To find out at which strain along [010] under uniaxial stress the transverse strain of Ti3MoN2 (Imm2) equals -0.36 % within 0.03 %, a series of PBEsol runs was made in VASP 6.6.1. The available runs cover -1.5, -0.75, +0.75 and +1.5 %, and nothing in between or beyond.

The search begins at -0.75 %, with a result of 0.17 %. The value so far is too high. Since a crystal that is stretched in one direction usually shrinks across it, the next setting to try is +0.75 %, which gives -0.17 %. Going by a straight line through the last two runs, the target should be at about +1.59 %. Running at the nearest setting, +1.5 %, gives -0.35 %. That result is within the tolerance, which ends the search.